### Choosing the biaxial strain in the (0001) plane that gives Ni2Pd (CdI2 type) a target density

We want the biaxial strain in the (0001) plane that brings the density of Ni2Pd (CdI2 type) to 9.768 g/cm³, with a tolerance of 0.020 g/cm³. To find it, we run calculations with PET-OMat-S in UPET at several settings. Keep in mind that results can be obtained for -0.75, 0, +0.75 and +1.5 % only, so those are the settings we can check.

The first run, at +0.75 %, gives 9.819 g/cm³. So far the result is too high. Here it helps that stretching a crystal usually lowers its density. Following that, we move to +1.5 %, which gives 9.726 g/cm³. Settings +0.75 % and +1.5 % sit next to each other and bracket the target of 9.768 g/cm³, but both results fall outside the tolerance. So there is no setting to report, only the closest one, +1.5 %, which gives 9.726 g/cm³. Interpolating linearly between the two gives an estimate of about +1.16 %.